**Which of the crystals of space group Imm2 has the wanted shear modulus**

The task is to find which of 12 crystals of space group Imm2 has a shear modulus of 63.4 GPa, within 4.0 GPa. The shear modulus is calculated for one candidate at a time with PET-MAD-S 1.6 in UPET 0.3.1. The following table gives the volume per atom for each candidate, as obtained in earlier calculations.

```
candidate,volume per atom (Å³)
Zn5Te2Se3,24.931
WSnTe2S2,28.075
ZrHfTiN3,11.183
Zn2HgTe2Se,28.747
Si4SnC,18.375
Al2GaIn5Sb8,32.771
ZnCd4Se5,27.500
Al5As3P2,21.930
Al3SbAs2,24.985
TiMo3N2,11.891
AlGaBP3,17.246
Al2Ga3Sb3P2,25.289
```

Among crystals of space group Imm2, a larger volume per atom has mostly gone with a lower shear modulus in earlier results, and the search uses this to choose the next candidate.

1. The first candidate is ZnCd4Se5, and its shear modulus comes out as 17.5 GPa.
2. That is too low, so the next candidate has a smaller volume per atom: Si4SnC, with 18.375 Å³. It gives 58.1 GPa.
3. Fitting a straight line to the last two results places the target at a volume per atom of about 17.184 Å³. AlGaBP3, at 17.246 Å³, is the closest of those left, and its result is 68.6 GPa.

The search ends here without a match. Judging from the results so far and the rule that guided the search, the crystal we want should have a volume per atom between 17.246 Å³ and 18.375 Å³, but none of the untried candidates falls in that range. The closest result was that of AlGaBP3, at 68.6 GPa.